The question addressed is at which biaxial strain in the (100) plane the volume per atom of SrCuO2 (P4/mmm) comes to 13.158 Å³, within 0.030 Å³. It is answered with MACE-MPA-0 calculations in MACE 0.3.16. The available settings are limited to -3.6, -2.4, -1.2 and 0 %.

A value of 13.589 Å³ results from the initial run at 0 %. The value obtained so far is too high. Since stretching a crystal usually gives it more volume, -2.4 % was run next, and 13.153 Å³ was obtained. The target of 13.158 Å³ is thereby met within the tolerance. No further runs are needed. An interpolation between the runs gives about -2.37 % for exactly 13.158 Å³.